# Selecting one of the crystals that contain tin by its band gap

Our task is to find, among 8 crystals that contain tin, a crystal whose band gap equals 1.7 eV within 0.1 eV. Calculations with PBEsol in GPAW are carried out for one candidate at a time. The geometries were not optimized anew: they had been relaxed beforehand with PBE.

The table below gives the mean atomic mass of every candidate, which is known beforehand.

| candidate | mean atomic mass (u) |
|---|---|
| Sr2ZrSnO6 (I4/m) | 48 |
| ZrTi2Sn2Pb2 (Fmmm) | 120 |
| HfSnO4 (P-4m2) | 60 |
| ZnHgSn2O6 (R3) | 60 |
| Hf2SiSnO8 (Pmmm) | 53 |
| InNiAu2Sn (P3m1) | 137 |
| Si7SnC8 (P3m1) | 26 |
| Si7Ge4Sn3 (Cm) | 60 |

Earlier results for crystals that contain tin show that those with a higher mean atomic mass mostly have a smaller band gap. This guides the choice of the next candidate.

We begin with ZrTi2Sn2Pb2, for which the calculation gives 0.0 eV. This is too low, so a crystal with a lower mean atomic mass is taken next: HfSnO4, with a mean atomic mass of 60 u. It gives 1.7 eV. The result matches the target of 1.7 eV within the tolerance, so this is the crystal we were looking for.